The goal is a density of 4.90 g/cm³ for SiSn (P6_3mc), within 0.02 g/cm³. We vary the pressure and calculate each setting with PBEsol in Quantum ESPRESSO. The workflow accepts only 0, 2, 4, 6 and 8 GPa as settings, so the answer has to come from this list.

Our first run uses 0 GPa and returns 4.53 g/cm³. With the value too low, we turn to 2 GPa, because pressure raises the density. This run gives 4.66 g/cm³.

A straight line through the last two runs reaches the target at about 5.7 GPa. The nearest available setting is 6 GPa, which gives 4.90 g/cm³. That is within the tolerance, so no further runs are needed.